Finding the biaxial strain in the (001) plane at which GaIn3Sb2As2 (Fmm2) reaches a given density

The aim was to find the biaxial strain in the (001) plane at which the density of GaIn3Sb2As2 (Fmm2) reached 5.738 g/cm³, within 0.008 g/cm³. Calculations with PBEsol in GPAW 26.7.0 were used to answer this. The workflow allowed runs at -1.5, -0.75, 0, +0.75 and +1.5 % and at no other settings.

The first run, at -0.75 %, gave 5.692 g/cm³.

The current value was too low, and stretching a crystal usually lowers its density. Accordingly, -1.5 % was chosen as the next setting. Its run gave 5.734 g/cm³.

The result lay close enough to the target of 5.738 g/cm³, so the search stopped here.